Using PBEsol in VASP 6.6.1, we look for the biaxial strain in the (001) plane that gives FeCoTe2 (Imm2) a maximum atomic spin moment of 1.63 μB, within 0.01 μB. For this question the available settings are -1.2, 0, +1.2 and +2.4 %, and the answer must be drawn from among them.

A first calculation at +2.4 % yields 1.75 μB. The first run used a setting at one end of the available range, and its value came out too high. Only the settings on one side of it therefore remain, and the next is +1.2 %, which gives 1.69 μB.

A straight line through the last two runs reaches the target at about 0.0 %. The nearest setting available is 0 %, which gives 1.63 μB. The result meets the target of 1.63 μB within the tolerance, which ends the search after three runs.